**Search over pressure for a target lattice parameter a of Sr3SbAs (Pm-3m)**

At which pressure does the lattice parameter a of Sr3SbAs (Pm-3m) reach 5.766 Å, within 0.006 Å? Calculations with revTPSS in VASP answer this. Results can be obtained at 0, 0.5, 1, 1.5 and 2 GPa only.

A first calculation at 0 GPa yields 5.826 Å. So far the value is too high. It is known that pressure usually shortens the lattice parameters. This points to 0.5 GPa as the next setting. The result is 5.795 Å. A straight line through the last two runs reaches the target near 0.97 GPa. The nearest available setting is 1 GPa, which gives 5.766 Å. This is within the tolerance. The search ends.